I looked among 10 films that contain selenium for an electron affinity of 3.52 eV, within 0.03 eV. The electron affinity was calculated for one candidate after another, with HISS in the unnamed plane-wave code. The crystal structures come from an earlier relaxation with HSE06.

The table below lists the band gap of each candidate, taken from earlier calculations.

| candidate | crystal structure | film | band gap (eV) |
|---|---|---|---|
| Cd3Hg2SeS4(100) | I-4m2 | 4.2 Å | 2.622 |
| Pb5Te3Se2(11-20) | R-3m | 8.9 Å | 1.609 |
| La2SeNF(110) | C2/m | 15.1 Å | 3.373 |
| Zn2Cd2SeS3(11-20) | R3m | 4.0 Å | 3.681 |
| Mg2ZnCdSe4(100) | I-42m | 8.9 Å | 1.457 |
| InHgPSe(11-20) | R3m | 6.3 Å | 2.010 |
| ZnSe(11-20) | R3m | 8.0 Å | 3.431 |
| CuBSe2(110) | I-42d | 7.4 Å | 2.647 |
| Ag2SiSe3(100) | Cmc2_1 | 12.0 Å | 2.581 |
| Cd2SeS(110) | I-42d | 4.2 Å | 3.283 |

I relied on a trend seen in earlier results for films that contain selenium: where the band gap is larger, the electron affinity mostly falls. For the first candidate, Pb5Te3Se2(11-20), the electron affinity is 3.61 eV. Since the result is too high, the next candidate has a larger band gap. I chose InHgPSe(11-20) (2.010 eV), which gives 4.04 eV. Here the result for InHgPSe(11-20) went against the rule of thumb, away from the target. Since the band gap does not settle it, the search continues. Since the result is too high, the next candidate has a larger band gap. I chose Ag2SiSe3(100) (2.581 eV), which gives 3.76 eV. A straight line through the last two results puts the target at a band gap of about 3.070 eV. Of the remaining candidates, Cd2SeS(110) comes nearest, at 3.283 eV. It gives 3.47 eV. Since the result is too low, the next candidate has a smaller band gap. I chose CuBSe2(110) (2.647 eV), which gives 3.52 eV. This is the crystal sought, with a value that matches 3.52 eV within the tolerance.